Question: which of 11 crystals that contain aluminium has a minimum direct gap of 0.72 eV, within 0.10 eV? Minimum direct gap was calculated one candidate at a time with PBEsol in VASP. Earlier calculations give the following volumes per atom for the candidates:

\begin{tabular}{lrr}
\hline
candidate & structure & volume per atom (Å³) \\
\hline
AlGa2In2As5 & Imm2 & 24.849 \\
Sc2AlInN4 & Cmmm & 10.858 \\
LuTa2AlO8 & P2 & 11.181 \\
HfTiAl4O10 & Amm2 & 10.588 \\
Y2ScAlGaN5 & Cm & 11.724 \\
Lu2ScAlO6 & C2/m & 11.027 \\
Al2GaIn2As5 & C2 & 24.801 \\
La2ScAlO6 & R-3 & 11.904 \\
LuScAl2O6 & P4/mmm & 9.602 \\
Al6As3P2N & P3m1 & 19.841 \\
AlGa2In2N5 & R3m & 12.785 \\
\hline
\end{tabular}

For crystals that contain aluminium, previous results show a trend: larger volume per atom, mostly smaller minimum direct gap. The choice of candidates follows it.

1. I started with AlGa2In2As5. Result: 0.19 eV.
2. Below target, so the next candidate has a smaller volume per atom: Al2GaIn2As5 at 24.801 Å³. It gives 0.67 eV.

That is close enough to 0.72 eV to be within the tolerance, so this crystal is the one sought.